### Lattice parameter a of GaN (wurtzite) as a function of share of N replaced by As

For GaN (wurtzite), the share of N replaced by As is varied until the lattice parameter a is within 0.04 Å of 3.17 Å. The runs use PBEsol in the unnamed plane-wave code. No runs can be made at settings other than 0, 33.3, 50, 83.3 and 100 %.

Starting at 50 %, the result is 3.57 Å. The value is too high. A single run gives no direction, so a second run follows at 83.3 %, giving 3.85 Å. The last two runs define a straight line that meets the target at about 2 %. Running at the nearest available setting, 0 %, gives 3.18 Å. The value falls inside the tolerance, which ends the search.